Searching among films that contain copper for a given surface energy

Calculations with PET-OMAD-S in UPET 0.3.1 are used to find which of 12 films that contain copper has a surface energy of 2.377 J/m², within 0.060 J/m². They are made for one candidate at a time.

For each candidate, the mean nearest-neighbour distance is already known from previous calculations, and the table below gathers them.

| candidate | crystal structure | film | mean nearest-neighbour distance (Å) |
|---|---|---|---|
| LaCu2Sn2(100) | P4/nmm | 9.0 Å | 2.6788 |
| Cu2AgSn(010) | P2_1/m | 6.5 Å | 2.6303 |
| Cu2SnS3(010) | Cc | 5.8 Å | 2.2662 |
| CuAu2Sn(110) | P4mm | 5.0 Å | 2.6773 |
| CuAsS(100) | Pnma | 11.4 Å | 2.2371 |
| CuAu3Sn4(100) | C2/m | 16.2 Å | 2.6653 |
| Ta3Cu(111) | Cu3Au type | 9.3 Å | 2.7728 |
| Cu3Au(111) | Cu3Au type | 4.3 Å | 2.5578 |
| CuCl(10-10) | wurtzite | 12.9 Å | 2.2434 |
| SrCu2SiS4(100) | I-42m | 6.1 Å | 2.2859 |
| AlCu3(010) | P2_1/m | 6.7 Å | 2.4492 |
| CuBiSeO(100) | P4/nmm | 7.7 Å | 2.2665 |

For films that contain copper, previous results indicate that the mean nearest-neighbour distance and the surface energy tend to rise together, those with a larger mean nearest-neighbour distance mostly having a higher surface energy. We use this to pick candidates.

The first candidate is CuAsS(100), whose surface energy comes out as 0.424 J/m². The result lies below the target. We therefore turn to a crystal with a larger mean nearest-neighbour distance, namely Ta3Cu(111) (2.7728 Å), and obtain 2.400 J/m². Its result lies within the tolerance of the target, so this is the crystal sought, found after two runs.